## Screening oxygen-doped crystals for a target substitution energy

Out of 10 oxygen-doped crystals, I want one whose substitution energy comes to -1.8 eV within 0.2 eV. The calculations use PBEsol in VASP 6.6.1, and I do them for one candidate at a time.

I collected the distance to the site's neighbours of the candidates from earlier calculations in the following table.

| candidate | crystal structure | defect | mean distance to neighbours (Å) |
|---|---|---|---|
| ScInN2 | R-3m | O-doped, cell of 28 atoms | 2.34 |
| V2N | P-31m | O-doped, cell of 27 atoms | 2.00 |
| BN | wurtzite | O-doped, −0.75% biaxial strain in the (0001) plane, cell of 36 atoms | 1.65 |
| InH2F | P4/mmm | O-doped, cell of 32 atoms | 2.01 |
| LiF | rock salt | O-doped, cell of 32 atoms | 2.03 |
| NbMoB4 | Pmmm | O-doped, cell of 24 atoms | 1.99 |
| Hf4CrN5 | I4/m | O-doped, cell of 30 atoms | 2.32 |
| Si2GeN4 | Pm | O-doped, cell of 28 atoms | 1.88 |
| Ta2C | CdI2 type | O-doped, cell of 27 atoms | 2.22 |
| Si3Sn3N8 | P-6 | O-doped, cell of 28 atoms | 1.81 |

Earlier results for oxygen-doped crystals show that those with a larger distance to the site's neighbours mostly have a lower substitution energy. This relation guides the choice among the candidates.

1. The first calculation, for O-doped V2N, gives a substitution energy of -0.7 eV.
2. Above the target, so next comes O-doped LiF, whose distance to the site's neighbours is larger at 2.03 Å. It gives 4.6 eV.
3. The rule of thumb fails for O-doped LiF, whose result is further from the target. I note that distance to the site's neighbours is not decisive and go on. Since the result is above the target, I picked a crystal with a larger distance to the site's neighbours: O-doped ScInN2, at 2.34 Å. It gives -1.8 eV.

That matches the target of -1.8 eV, and the search ends after three runs.